## Strain along [0001] under uniaxial stress needed for a given minimum direct gap in GaInO3 (P6_3/mmc)

Target: a minimum direct gap of 2.26 eV ± 0.01 eV for GaInO3 (P6_3/mmc). Setting varied: strain along [0001] under uniaxial stress. Method: r2SCAN+rVV10, run in VASP 6.6.1. Before these calculations, each structure was relaxed with PBEsol. Runs are possible only at the following settings: -1.5, 0, +1.5 and +3 %.

The search starts at 0 %, which gives 2.37 eV. Since the value is too high and the direction is not yet known, the next run is at -1.5 %. It gives 2.42 eV. The last two runs give a linear estimate of about +3.3 %. At +3 %, the nearest available setting, the result is 2.26 eV. That is within the tolerance. The search stops here, after three runs.

Summary of all runs, in chronological order:

| strain (%) | minimum direct gap (eV) |
|---|---|
| 0 | 2.37 |
| -1.5 | 2.42 |
| 3 | 2.26 |